The volume per atom of MgZn5O6 (P-3m1) depends on the strain along [11-20] under uniaxial stress, and the task is to find the setting at which it equals 10.06 Å³ within 0.01 Å³. All calculations use PBE in VASP. For this question, the available settings are -3, -2, -1 and 0 %. Runs at any setting in between cannot be made.

The first calculation, at 0 %, gives 10.10 Å³.

So far the value is too high. Since stretching a crystal usually gives it more volume, the next setting should lie on the side that corrects this, and −2 % was chosen. It gave 10.03 Å³.

The last two runs define a straight line that crosses the target at about −1.1 %. Of the available settings, −1 % is closest, and it yields 10.06 Å³.

This result lies close enough to the target, so no further runs are needed.

Each of the runs mentioned above is listed in the table that follows, in the order of calculation.

```json
[
  {"strain (%)": 0, "volume per atom (Å³)": 10.10},
  {"strain (%)": -2, "volume per atom (Å³)": 10.03},
  {"strain (%)": -1, "volume per atom (Å³)": 10.06}
]
```